This entry records a search over pressure for CdSiSbN (P3m1). The target is a lattice parameter a of 3.8539 Å, within 0.0010 Å, and each run is an r2SCAN calculation in VASP 6.6.1. The available runs cover 0, 0.5, 1 and 1.5 GPa and nothing in between.

At 0 GPa the result is 3.8811 Å. With the value too high, I used what is known from physics: pressure usually shortens the lattice parameters. That pointed me to 1 GPa, and the run gave 3.8628 Å.

By a linear estimate from the last two runs, the target lies near 1.49 GPa. I run the closest available setting, 1.5 GPa, and get 3.8542 Å. That is within the tolerance, so I ended the search here after three runs.